**Exercise: tuning the density of Na6GeS (P-6m2) through the pressure**

Our target is a density of 2.13 g/cm³ for Na6GeS (P-6m2), with a tolerance of 0.01 g/cm³. The quantity to vary is the pressure. Calculations are done with CHGNet 0.3.0 in the chgnet package. The calculations are limited to the settings 0, 1, 2 and 4 GPa.

We begin at 0 GPa. The result is 2.03 g/cm³. Physics helps here: pressure raises the density. The current value is too low. So we move to 1 GPa. Its result is 2.11 g/cm³. That step was in the right direction, but too short. The next run is at 2 GPa. It yields 2.17 g/cm³. Look at the neighbouring settings 1 GPa and 2 GPa. Their results bracket 2.13 g/cm³. Both miss the tolerance. The best available choice is 1 GPa, at 2.11 g/cm³. Interpolating linearly gives an estimate of about 1.3 GPa.